This section determines the biaxial strain in its plane for which MoO3 (single layer) attains an electron affinity of 6.90 eV, to within 0.02 eV, using WC calculations in SIESTA 5.4.2. It should be kept in mind that the runs are restricted to the settings -2, -1, 0, +1 and +2 %.

Starting at 0 %, the calculation returns 6.78 eV. This is too low, and a single run does not show which way the setting should move, so a second run is made at +2 %. It gives 6.61 eV.

By a linear estimate from the two most recent runs, the target lies at about -1.4 %. The calculation at the nearest available setting, -1 %, gives 6.91 eV. The value now agrees with the target of 6.90 eV within the tolerance, and the search is complete after three runs.